# Band gap screening of crystals that contain gallium

The task is to find which of 13 crystals that contain gallium has a band gap of 1.74 eV, within 0.07 eV. We calculate the band gap one candidate at a time with r2SCAN+D3(BJ) in GPAW.

The table below lists the formation energy of each candidate from earlier calculations.

| candidate | structure | formation energy (eV/atom) |
|---|---|---|
| Ga2SeS4 | C2/m | -0.571 |
| Ga8TeSe6S | Cm | -0.659 |
| Ga4In2Se3S3 | Cm | -0.728 |
| GaIn2Se3 | P1 | -0.669 |
| GaSe | zinc blende | -0.197 |
| NaGaTeSe | P6_3mc | -0.210 |
| Ga3InS4 | P3m1 | -0.796 |
| GaBi5Te5Se4 | P3m1 | -0.306 |
| Ga4Au4Se7S | P3m1 | -0.145 |
| GaSbTeSe2 | P3m1 | -0.294 |
| Al5Ga3Te3Se3S2 | Pm | -0.672 |
| Ga5InS6 | Cm | -0.814 |
| Ga4TeSe2S | P3m1 | -0.620 |

Earlier results show a trend within crystals that contain gallium. A higher formation energy mostly comes with a smaller band gap, which points to the next candidate.

The first candidate is Ga4In2Se3S3, with a band gap of 1.41 eV.

Too low. The next choice is Ga5InS6, with a lower formation energy of -0.814 eV/atom, and it returns 1.92 eV.

From the last two results, a linear estimate gives a formation energy of about -0.784 eV/atom. The closest candidate left is Ga3InS4 (-0.796 eV/atom), which gives 1.75 eV.

This crystal fits the target of 1.74 eV, and the search stops here.